We want to find the biaxial strain in the (0001) plane that brings the density of Al2SbAs (P3m1) to 4.110 g/cm³, with a tolerance of 0.010 g/cm³, using r2SCAN calculations in the unnamed plane-wave code. Only the settings -3, -2, -1 and 0 % are open to calculation, so the search proceeds over this list alone.

Starting at 0 %, we find 3.989 g/cm³.

At this stage the value is too low. It is known that stretching a crystal usually lowers its density, and so the setting -2 % should bring the value closer to the target. The run gives 4.117 g/cm³. Since this is close enough to the target of 4.110 g/cm³, no further runs are needed.